Calculations with PET-MAD-S 1.6 (UPET) were used to establish which biaxial strain in the (0001) plane brings the strain normal to the plane of W4MoN5 (P-6m2) to 0.6 %, with a tolerance of 0.1 %. Runs are restricted to -1.6, -0.8, +0.8 and +1.6 %.

At +0.8 %, the initial value is −0.6 %.

The value obtained so far is too low. Since a crystal that is stretched in a plane usually gets thinner across it, the next run uses −0.8 %, which gives 0.6 %. With this value inside the tolerance, the search is complete.